## Which of the films that contain oxygen has the wanted ionisation energy

The target is an ionisation energy of 5.11 eV, within 0.10 eV. The candidates are 14 films that contain oxygen. They are calculated one after the other with r2SCAN in the unnamed plane-wave code. The table lists the mean nearest-neighbour distance of each candidate from earlier calculations.

| candidate | crystal structure | film | mean nearest-neighbour distance (Å) |
|---|---|---|---|
| ScVO4(101) | I4_1/a | 8.8 Å | 1.7726 |
| CsRbO2(100) | Imm2 | 10.5 Å | 2.1631 |
| NaCoO2(11-20) | R-3m | 7.2 Å | 1.9724 |
| Sc2TiSiO7(010) | Cm | 4.3 Å | 1.7690 |
| MgCd2O3(11-20) | P3m1 | 8.7 Å | 2.0332 |
| MgZnO2(11-20) | P3m1 | 6.6 Å | 1.9042 |
| Mg4ZnO5(010) | Immm | 6.3 Å | 2.0945 |
| IrO2(110) | I4_1/amd | 5.5 Å | 1.8636 |
| CaCu2O3(100) | Pmmn | 4.1 Å | 1.9017 |
| NiWO4(010) | P2/c | 5.6 Å | 1.8074 |
| WSiO4(100) | Cmmm | 6.4 Å | 1.8240 |
| ZrO2(010) | P2_1/c | 5.2 Å | 1.9761 |
| YVO4(101) | I4_1/a | 9.1 Å | 1.7977 |
| Li2NbBiO6(11-20) | R-3 | 7.8 Å | 1.9327 |

Earlier work on films that contain oxygen links mean nearest-neighbour distance to ionisation energy. A larger mean nearest-neighbour distance mostly comes with a lower ionisation energy. The choice of candidates follows this. MgCd2O3(11-20) is calculated first and gives 5.64 eV. This is too high. The next candidate should have a larger mean nearest-neighbour distance. Mg4ZnO5(010), at 2.0945 Å, gives 5.06 eV. Its result lies within the tolerance of the target value, 5.11 eV. This crystal is the one sought.